**A screen of crystals that contain silicon by minimum direct gap**

The goal was to find, among 13 crystals that contain silicon, a crystal with a minimum direct gap of 2.747 eV, give or take 0.100 eV. Candidates were calculated one by one with LDA in FLEUR. The atomic positions and cells came from an earlier relaxation with r2SCAN.

The mean atomic mass was already known for every candidate, as the table below lists.

```
candidate             mean atomic mass (u)
CrSi2 (P6_422)                        36.1
Mg2SiGeO6 (C2/m)                      24.5
SiSn3O8 (Immm)                        42.7
SiC (P4_2/mnm)                        20.0
Sr2SiO4 (I4/mmm)                      38.2
ZnSiAs2 (I-42d)                       60.8
TiSiC2 (P3m1)                         25.0
Ca2Si (antifluorite)                  36.1
Si3N4 (Fd-3m)                         20.0
Mg2Si (antifluorite)                  25.6
Si7Sn (P-4m2)                         39.4
Zr3SiO8 (Immm)                        35.8
ZrSiO4 (R-3m)                         30.6
```

Previous calculations on crystals that contain silicon had shown a tendency for the minimum direct gap to be smaller when the mean atomic mass was higher. That tendency guided which candidate came next. First came ZnSiAs2, and its minimum direct gap turned out to be 0.956 eV. The value was too low, pointing to a lower mean atomic mass. The next candidate, SiSn3O8 with 42.7 u, gave 1.432 eV. That was too low, so the next candidate had a lower mean atomic mass: ZrSiO4, with 30.6 u. It gave 1.405 eV. ZrSiO4 went against the rule of thumb and moved the result away from the target. Other factors besides the mean atomic mass were at work, and the search continued. With the result too low, the next pick was SiC, whose mean atomic mass was lower at 20.0 u. It gave 2.765 eV. With that result, the search had found its crystal after four runs.